We want to find the pressure at which InAs (zinc blende) has a maximum zone-centre phonon frequency without LO shift of 223 cm⁻¹, to within 1 cm⁻¹, using PBEsol calculations in VASP 6.6.1. Calculations are available only at the following settings: 0, 1.5, 3 and 4.5 GPa.

Starting at 1.5 GPa, the result is 216 cm⁻¹.

The value is below the target, but a single run does not show the direction, so we try 4.5 GPa next and obtain 229 cm⁻¹.

A linear estimate from the last two points puts the target near 3.1 GPa, so we run at 3 GPa, the closest setting, and obtain 223 cm⁻¹.

With that, the target is met within the tolerance, and the search ends.